To find a crystal with an effective hole mass of 1.282 mₑ (within 0.050 mₑ) among 13 crystals of four elements, I ran r2SCAN calculations in VASP, one candidate after another. The structures had already been relaxed with PBEsol before any of these calculations.

For each candidate, the band gap is known from earlier work, and I've listed it below.

| candidate | structure | band gap (eV) |
|---|---|---|
| Cs2TiAg2S4 | P4_2/mcm | 1.7 |
| Al5SbAs2P2 | P1 | 1.6 |
| YScAl2O6 | P2_1/c | 4.0 |
| Zn2Al2CdO6 | R3m | 1.0 |
| Sr2NbInO6 | P4/mmm | 0.4 |
| YScInN3 | I4mm | 1.1 |
| MgCd3HgS5 | R3m | 1.1 |
| LaAl2BiO6 | R3 | 3.7 |
| AlGaSbAs | R3m | 0.8 |
| Sr4ZrTi3O12 | Pmmm | 2.5 |
| CdSnTeS | P3m1 | 0.7 |
| YZnGaO4 | R3m | 2.9 |
| PbSbAsO6 | P-31c | 2.5 |

Within crystals of four elements, earlier results point to a larger effective hole mass for those with a larger band gap in most cases, so I used that as a guide.

The first candidate was MgCd3HgS5, with an effective hole mass of 0.367 mₑ.

That is too low, so the next candidate had a larger band gap: Sr4ZrTi3O12, at 2.5 eV. It gave 1.300 mₑ.

So this is the crystal in question, and the search ended after two runs.